Setting the mean nearest-neighbour distance of HfTi3O8 (Immm) by varying the share of Ti replaced by Sn

The aim is the share of Ti replaced by Sn at which HfTi3O8 (Immm) has a mean nearest-neighbour distance of 1.971 Å, to within 0.003 Å. Calculations use PBEsol in GPAW. Runs are restricted to 0, 33.3, 66.7 and 100 %, and the search is confined to these settings.

The search begins at 66.7 %, with a result of 2.005 Å. That is too high, and one run does not show which way to go, so a second run follows at 100 %. It gives 2.066 Å. By a straight line through the last two runs, the target lies at about 48 %. Taking the nearest setting, 33.3 %, the result is 1.969 Å. Since the result is within the tolerance, the search ends.